Our aim is a volume per atom of 28.9 Å³ for AlIn2SbAs2 (Imm2), within 0.1 Å³. The setting to vary is the biaxial strain in the (010) plane, and each run is a PBEsol calculation in VASP 6.6.1. Runs can be done at -2.4, -1.2, 0, +1.2 and +2.4 %, but not at any setting in between or beyond.

At 0 %, the first result is 28.4 Å³. The value we have is too low, and we know that stretching a crystal usually gives it more volume. That points us to +2.4 %. This run gives 29.4 Å³. Drawing a straight line through the last two points puts the target near +1.2 %, so we run at +1.2 %, the closest setting available, and get 28.9 Å³. That is close enough to the target of 28.9 Å³, so the search ends after three runs.